The mean nearest-neighbour distance of AlGa2As2P (I-4m2) should come to 2.4327 Å, within 0.0010 Å. Runs with PET-MAD-S 1.6 in UPET search for the biaxial strain in the (001) plane that gives it. Calculations can be done at 0, +1, +2 and +3 % and at no other settings.

At 0 %, the first run gives 2.4147 Å. The value so far is too low. Since stretching a crystal usually moves its atoms apart, the next run uses +2 %, which gives 2.4324 Å. The result is within tolerance, which ends the search after two runs.